## Control of product of resistivity and mean free path in LaCu2 (P6/mmm) by strain along [0001] under uniaxial stress

We determine, with PBEsol calculations in VASP 6.6.1, the strain along [0001] under uniaxial stress that brings the product of resistivity and mean free path of LaCu2 (P6/mmm) to 11.08 ×10⁻¹⁶ Ω m² within 0.01 ×10⁻¹⁶ Ω m². The available settings are limited to 0, +0.8, +1.6 and +2.4 %.

We start at 0 %, which gives 11.00 ×10⁻¹⁶ Ω m². The value from the first run, at the end of the range, is too low. The search therefore continues on the one remaining side with +0.8 %, which yields 11.04 ×10⁻¹⁶ Ω m². A linear estimate from the last two runs places the target near +1.60 %. The closest setting that can be run is +1.6 %, and it gives 11.11 ×10⁻¹⁶ Ω m². Between the adjacent settings +0.8 % and +1.6 % the result crosses 11.08 ×10⁻¹⁶ Ω m², but neither run is within the tolerance. Of the two, +1.6 % comes closest with 11.11 ×10⁻¹⁶ Ω m². Interpolating linearly, the target would be reached near +1.26 %.